Maximum zone-centre phonon frequency without LO shift of BeO (P4_2/mnm) as a function of strain along [110] under uniaxial stress

This search varies the strain along [110] under uniaxial stress for BeO (P4_2/mnm). The target is a maximum zone-centre phonon frequency without LO shift of 984.7 cm⁻¹, give or take 0.4 cm⁻¹. The calculations use LDA in VASP. We can run at -2, -1, 0, +1 and +2 %. No other settings are possible.

The search begins with a run at 0 %, which gives 988.9 cm⁻¹. The value is above the target. The direction is not yet known, so a second run follows at +2 %. It gives 985.0 cm⁻¹. This is within the tolerance of the target, 984.7 cm⁻¹. The search ends here, after two runs.